### A search over strain along [001] under uniaxial stress for a given band gap in RbKHgO2 (I4mm)

We want to find the strain along [001] under uniaxial stress at which RbKHgO2 (I4mm) has a band gap of 1.931 eV, within 0.008 eV. The runs are done with PBE, using CP2K. It is worth stating the constraint explicitly: the only settings available for runs are -2.4, -1.2, 0, +1.2 and +2.4 %.

The first calculation is done at +1.2 %. It gives 1.967 eV. We are too high, but one run does not show which direction lowers the value. A second run at 0 % gives 2.009 eV. The straight line through the two most recent results crosses the target close to +2.2 %. So we run at +2.4 %, the nearest setting, and get 1.926 eV. The result is close enough to the target of 1.931 eV, and no further runs are needed.